For ScAuGe (P6_3mc), the lattice parameter a should reach 4.279 Å, within 0.004 Å. The task is to find the pressure at which this happens. Each run is an r2SCAN calculation in the unnamed plane-wave code. We were limited to runs at 0, 2.5, 5 and 10 GPa.

I started at 2.5 GPa. This gives 4.300 Å.

So far the result is too high. Since pressure usually shortens the lattice parameters, the next setting should be 5 GPa. The run with 5 GPa gives 4.279 Å. This is within the tolerance. The search is complete.